### Tuning the band gap of K2TaNbO6 (P4/mmm) through the biaxial strain in the (001) plane

The aim is to find the biaxial strain in the (001) plane at which K2TaNbO6 (P4/mmm) has a band gap of 1.591 eV, to within 0.007 eV. Each run uses PBE in FLEUR. All structures had been relaxed with PBEsol before these calculations. Only the settings -1, 0, +1 and +2 % can be computed.

At +2 %, the starting point, the result is 1.536 eV. A value too low at the extreme setting leaves settings on one side only. Of these, 0 % comes next. Its result is 1.637 eV. A straight line through the last two runs reaches the target at about +0.9 %. The nearest available setting is +1 %, which gives 1.588 eV. The search ends here, after three runs. The result is within the tolerance.

The following table summarises each run in turn, from first to last.

```
strain (%)	band gap (eV)
2	1.536
0	1.637
1	1.588
```